I was looking for one among 11 crystals that contain lead with a minimum direct gap of 1.0 eV, to within 0.1 eV. Each candidate was calculated in turn in the unnamed plane-wave code using PBE.

Here is the mean atomic mass for each candidate, which was known beforehand.

```
candidate               mean atomic mass (u)
SnPb6Se7 (I4/mmm)                      136.8
HfTi2Pb3O9 (P4mm)                       69.3
Sr2HfPbO6 (P4/mmm)                      65.7
MgSnPb4Te6 (P-3m1)                     144.8
ZnPbTeSe (P3m1)                        119.8
Pb3Te2S (P-3m1)                        151.5
Ba2TiPbO6 (P4mm)                        62.6
CdPb4Te2Se3 (Cm)                       143.3
BaTi2PbO6 (Imm2)                        53.6
Ba4ZrHfPb2O12 (P4/mmm)                  71.3
SrSn2PbO6 (Pmm2)                        62.8
```

Earlier results for crystals that contain lead showed that those with a higher mean atomic mass mostly had a smaller minimum direct gap, so I used that to guide the choice.

I started with Ba2TiPbO6, which gave 1.3 eV.

That was too high, so I took a crystal with a higher mean atomic mass next: Ba4ZrHfPb2O12, with a mean atomic mass of 71.3 u. It gave 0.3 eV.

Joining the last two results with a straight line gave about 65.2 u for the mean atomic mass needed. I picked Sr2HfPbO6 (65.7 u), the nearest one left, and got 1.0 eV.

The result was within the tolerance, so the search among the crystals ended here after three runs.